We want to find, among 12 crystals with the half-Heusler structure, one whose mean nearest-neighbour distance is 2.5184 Å to within 0.0200 Å. Each candidate is calculated in turn with MACE-MPA-0 in MACE. Below, each candidate is shown with its mean atomic mass, known beforehand.

```
candidate  mean atomic mass (u)
HfPtSi                    133.9
DyNiSb                    114.3
YAuPb                     164.4
PtMoSi                    106.4
LiAgTe                     80.8
YNiSb                      89.8
VNiSi                      45.9
ErPtBi                    190.4
CoPtSi                     94.0
MnPtAs                    108.3
ZrTeO                      78.3
TiNiSb                     76.1
```

Since earlier results for crystals with the half-Heusler structure show that those with a higher mean atomic mass mostly have a larger mean nearest-neighbour distance, we let the mean atomic mass guide which candidate comes next.

1. A first calculation for YNiSb gives a mean nearest-neighbour distance of 2.7622 Å.
2. Because the result is too high, we choose VNiSi next, whose mean atomic mass of 45.9 u is lower. Its value is 2.3732 Å.
3. The linear estimate from the last two results is a mean atomic mass of about 62.3 u, so we take TiNiSb, whose mean atomic mass of 76.1 u is nearest among those left. It gives 2.5614 Å.

The search is closed without a match. In the course of three runs, the computed results and the search rule together indicated that the crystal we want should have a mean atomic mass between 45.9 u and 76.1 u, yet none of the candidates still left to try has a mean atomic mass in that span. The closest we came was with TiNiSb, at 2.5614 Å.